The question here is which biaxial strain in its plane gives GaSe (single layer) a mean nearest-neighbour distance of 2.4451 Å, within 0.0010 Å. It is answered by a series of PBEsol calculations in Quantum ESPRESSO 7.5. Calculations are available only at the settings -2, -1, 0, +1 and +2 %.

At +2 %, the first calculation yields 2.4576 Å. At this stage the value was too high. It is known that stretching a crystal usually moves its atoms apart. The search therefore turned to 0 %, and the result was 2.4450 Å. Since this value is within the tolerance of the target value, no further runs are needed. An interpolation between the calculated points places the exact value of 2.4451 Å at roughly +0.02 %.